I searched for the thickness of a film with (100) faces that gives AlInAsP (Pmn2_1) an ionisation energy of 5.432 eV, accepting a deviation of 0.010 eV. All runs used PBEsol with VASP. Calculations can only be run at the following settings: 4.1, 6.1, 8.2 and 10.2 Å.

At 8.2 Å, the calculation gives 5.404 eV.

That is too low, and a single run does not show which way to go, so the next run was at 4.1 Å. It gave 5.568 eV.

The target lies between the results at 4.1 Å and 8.2 Å, so the next run was at 6.1 Å, between the two. It gave 5.428 eV.

With the result inside the tolerance, the search stops at this point.

For completeness, the runs are listed here in the order in which they were done.

```
thickness (Å)	ionisation energy (eV)
8.2	5.404
4.1	5.568
6.1	5.428
```